# Finding the biaxial strain in the (010) plane that gives VSbBr8 (P2) a chosen minimum direct gap

For VSbBr8 (P2), we look for the biaxial strain in the (010) plane at which the minimum direct gap equals 0.251 eV within 0.004 eV. Each run uses LDA in ABINIT 10.8.3. All structures enter these calculations after a prior relaxation with PBE+D3(BJ). The setting must come from the list -4.5, -3, -1.5 and 0 %, as these are the only values at which a run is possible.

We begin at −1.5 % and obtain 0.219 eV. We are below the target but cannot yet tell which way to move, so we calculate at −3 % as well. This gives 0.191 eV. The last two runs, joined by a straight line, point to roughly +0.2 %. We choose 0 %, the nearest available setting, and find 0.249 eV. This meets the target 0.251 eV within the tolerance and ends the search after three runs.